Which of 11 crystals that contain tellurium has a band gap of 0.886 eV, within 0.040 eV? We calculate the band gap for one candidate at a time with PBE+D3 in Quantum ESPRESSO.

From earlier calculations, the formation energy of every candidate is already known:

```
candidate         formation energy (eV/atom)
Zn4HgTe5 (Imm2)                       -0.339
Bi2Te3 (R-3m)                         -0.241
MgZnCdTe3 (P3m1)                      -0.543
MgZnTe2 (P-4m2)                       -0.621
HgTe (rock salt)                      -0.028
Sb2Te3 (R-3m)                         -0.134
HgTe (NiAs type)                       0.040
HgTe (wurtzite)                       -0.068
ZnCdTe2 (P-4m2)                       -0.398
Cd4HgTe5 (Imm2)                       -0.336
ZnPbTe2 (P-4m2)                       -0.236
```

The search draws on earlier results for crystals that contain tellurium, which show that a higher formation energy mostly comes with a smaller band gap.

1. The search begins with HgTe (wurtzite). Its band gap comes out at 0.000 eV.
2. Since the value is too low, the next choice is ZnCdTe2, with a lower formation energy of -0.398 eV/atom. The calculation returns 0.864 eV.

This meets the target of 0.886 eV, and the search stops after two runs.